Which of 14 crystals with the Heusler structure has a lattice parameter a of 5.8095 Å, within 0.0400 Å? We calculate the lattice parameter a of one candidate at a time with SevenNet-0 in SevenNet.

Below, each candidate appears with its known mean atomic mass.

```
candidate  mean atomic mass (u)
VCo2Sn                       72
ScZn2Ru                      69
ScInCu2                      72
VNi2Sn                       72
Mo2SiGe                      73
MnNi2Ge                      61
LiLu2Pt                     138
ZrNi2Sb                      83
Ni2CuSi                      52
MgFeCo2                      50
GaFeCo2                      61
Li2CdSn                      61
Al2CoRu                      53
ScNi2Sb                      71
```

Earlier data on crystals with the Heusler structure suggest that the mean atomic mass and the lattice parameter a rise together: a higher mean atomic mass mostly comes with a larger lattice parameter a. The choice of candidates follows this.

LiLu2Pt goes first, with a lattice parameter a of 6.8887 Å.

That is too high, so we pick a crystal with a lower mean atomic mass: Mo2SiGe, with 73 u. It gives 6.1913 Å.

Too high. We turn to Ni2CuSi, whose mean atomic mass is lower at 52 u, and obtain 5.6136 Å.

The result falls short. The next candidate, MnNi2Ge, has a higher mean atomic mass of 61 u and yields 5.7956 Å.

MnNi2Ge meets the target with 5.7956 Å, after four runs.